I searched 14 crystals of space group P3m1 for a longitudinal speed of sound of 4.393 km/s, with a tolerance of 0.100 km/s, calculating one candidate at a time with SevenNet-l3i5 in SevenNet.

Earlier calculations give the mean nearest-neighbour distance of each candidate, listed in the table below.

```
candidate	mean nearest-neighbour distance (Å)
ZrHfTiN3	2.210
SiSn	2.575
Si2GeSn3	2.565
GaInBiAs	2.707
Zn3TeSeS	2.466
MgSnN2	2.072
Hf3CrMo2N6	2.186
VWC	2.070
HfTiTaN3	2.181
NbGeC2	2.036
In3SbAs2	2.710
Zn3CdSe2S2	2.444
Si11Pb	2.406
Si7GeC8	1.902
```

Earlier results for crystals of space group P3m1 suggest that the longitudinal speed of sound is mostly lower when the mean nearest-neighbour distance is larger. That guided my choice.

1. For VWC, my first candidate, the longitudinal speed of sound is 5.757 km/s.
2. This is too high, so a crystal with a larger mean nearest-neighbour distance is next: ZrHfTiN3, with 2.210 Å. It gives 6.889 km/s.
3. That result for ZrHfTiN3 goes against the trend, so the mean nearest-neighbour distance alone doesn't decide it. I continued from this point. Since the value is too high, the next choice is SiSn, whose mean nearest-neighbour distance is larger at 2.575 Å. The result is 4.408 km/s.

So this crystal is the answer, after three runs.